This search goes through 10 crystals that contain vanadium, one at a time, until one shows a volume per atom of 13.772 Å³ within 0.200 Å³. Method: LDA in GPAW. Candidates with their known mean atomic mass:

| candidate | structure | mean atomic mass (u) |
|---|---|---|
| VRuN | P4/nmm | 55 |
| VPt2Si3 | Pmc2_1 | 88 |
| V2PC | P6_3/mmc | 36 |
| V3W | P4/mmm | 84 |
| TiVSi2 | Pmmm | 39 |
| VCoO4 | Cmmm | 29 |
| LuVO4 | I4_1/amd | 48 |
| VCoTe4 | Cmmm | 103 |
| VMn | CsCl type | 53 |
| TaVSi2 | Pmmm | 72 |

Earlier results for crystals that contain vanadium show that those with a higher mean atomic mass mostly have a larger volume per atom. This guides the choice.

1. The search begins with V3W, whose volume per atom is 13.269 Å³.
2. Since the value is too low, VPt2Si3 is tried next for its higher mean atomic mass of 88 u. It gives 13.870 Å³.

Close enough to 13.772 Å³, so this crystal is the one looked for.